## MgZnO2 (P-4m2): locating a target minimum direct gap as a function of pressure

The pressure required for the minimum direct gap of MgZnO2 (P-4m2) to reach 1.97 eV, within a tolerance of 0.01 eV, is located by a series of PBEsol runs in VASP. Only the settings 0, 4, 8 and 12 GPa were accessible to the calculations.

An initial run at 0 GPa yields 1.88 eV. The value from the first run at an extreme setting was found to be too low, which left settings on one side only. 8 GPa was taken next and gave 2.05 eV. From a straight line through the two most recent results, the target is expected at about 4.2 GPa. At 4 GPa, the nearest available setting, 1.97 eV is obtained. The tolerance is therefore satisfied, and the search was completed after three runs.